The task is to find the biaxial strain in the (0001) plane at which BeO (wurtzite) has a mean nearest-neighbour distance of 1.6533 Å, to within 0.0007 Å. The calculations use PBEsol in Quantum ESPRESSO. The data set covers the settings -1, -0.5, 0, +0.5 and +1 % and no others.

We begin at +0.5 %, where the calculation gives 1.6512 Å. The value so far is too low. Since stretching a crystal usually moves its atoms apart, the next setting to try is +1 %, which gives 1.6530 Å. The value is within the tolerance, which completes the search after two runs.